### Exercise: screening crystals that contain aluminium for a chosen formation energy

The task is to find, among 12 crystals that contain aluminium, a crystal whose formation energy is -0.502 eV/atom within 0.040 eV/atom. I run PET-MAD-S 1.6 in UPET for one candidate after another.

For each candidate, the volume per atom is known from earlier work, and I collect the values in the following table.

```
candidate            volume per atom (Å³)
YScAl2N4 (Pmm2)                    10.745
Y2Al2BN5 (R3m)                     12.568
Al8Bi4As3P (R3m)                   27.039
Hf2Al3C4 (P6_3/mmc)                11.741
Al2CuAgSe4 (Pc)                    23.070
Al3Ga3Sb2As2P2 (Pc)                23.889
Al3In3As5P (Cm)                    25.087
AlGa2BN4 (Cm)                       9.676
TiAlRu2 (Heusler)                  13.867
AlGaInAs2P (Pm)                    23.782
YScAl2N4 (Cmmm)                    10.973
AlGa3In3BN8 (Cm)                   12.077
```

Among crystals that contain aluminium, earlier results show that a larger volume per atom mostly comes with a higher formation energy. So I use the volume per atom to decide which candidate to try.

For Al3Ga3Sb2As2P2, the first candidate, I get a formation energy of -0.430 eV/atom. I need a lower value, so I go to a crystal with a smaller volume per atom. For Al2CuAgSe4, with 23.070 Å³, I get -0.737 eV/atom. Too low. The next candidate should have a larger volume per atom, so I pick AlGaInAs2P (23.782 Å³), which gives -0.481 eV/atom. So this crystal is the one I wanted, and I stop here.